Calculations with PBEsol0 in PySCF are used to determine the biaxial strain in the (0001) plane at which WMoSe4 (P-6m2) has a minimum direct gap of 2.618 eV, within 0.010 eV. The crystal structures were relaxed beforehand with rev-vdW-DF2. Calculations are available only at -0.8, 0, +0.8 and +1.6 %, so the question can be answered only for these settings.

A first calculation is made at 0 % and gives 2.518 eV.

Too low a value after one run leaves the direction open, so -0.8 % is tried next and gives 2.616 eV. The target is reached at -0.8 %, which gives 2.616 eV. In total, two runs were made.